This search aimed to find the thickness of a film with (001) faces that brings the net spin moment per atom of CoRu (Cmcm) to 0.528 μB, within 0.010 μB. All runs used PBEsol in the unnamed plane-wave code. Only the settings 5.9, 7.8, 9.8 and 11.7 Å were available for the runs.

Starting at 7.8 Å, we obtained 0.573 μB. Too high. With only one point the direction was unclear, so we ran a second calculation at 9.8 Å, which gave 0.522 μB. This was close enough to 0.528 μB, which ended the search after two runs.